## Matching a wanted minimum optical phonon frequency with one of the crystals of space group I-4m2

Here the search runs over crystals, not settings: 13 crystals of space group I-4m2, each calculated in turn with r2SCAN in the unnamed plane-wave code, until one has a minimum optical phonon frequency of 119 cm⁻¹ within 4 cm⁻¹.

Each candidate's volume per atom is known from earlier calculations and is shown below.

\begin{tabular}{lr}
\hline
candidate & volume per atom (Å³) \\
\hline
In3SbP2 & 28.7 \\
WMoC & 12.3 \\
GaIn2As3 & 26.5 \\
TiPtRuSi2 & 15.1 \\
HfNiRuSi2 & 14.3 \\
MgHg4Te5 & 35.2 \\
CaCoNiGe2 & 16.3 \\
Mg2Zn2CdS5 & 21.9 \\
Li2ScInO4 & 10.5 \\
TiTaNb2C4 & 11.0 \\
YSc2InN4 & 12.6 \\
TiWC & 12.9 \\
Mg2ZnSe2S & 23.9 \\
\hline
\end{tabular}

Earlier results show a rule for crystals of space group I-4m2: if the volume per atom is larger, the minimum optical phonon frequency is mostly lower. The choice follows this rule. The calculation for In3SbP2, the first candidate, gives 46 cm⁻¹. Too low. We pick a crystal with a smaller volume per atom, TiPtRuSi2 (15.1 Å³), and get 73 cm⁻¹. This lies below the target. A crystal with a smaller volume per atom comes next, namely TiTaNb2C4 (11.0 Å³), and the result is 149 cm⁻¹. From the last two results, a linear estimate gives a volume per atom of about 12.6 Å³. We take YSc2InN4, the nearest remaining crystal at 12.6 Å³, and get 144 cm⁻¹. To come down, we choose HfNiRuSi2, whose volume per atom is larger, at 14.3 Å³. Its result is 114 cm⁻¹. Draw a straight line through the last two results: it reaches the target at a volume per atom of about 14.0 Å³. Among those left, TiWC with 12.9 Å³ is nearest. Its result is 116 cm⁻¹. This crystal meets the target within the tolerance, and the search ends after six runs.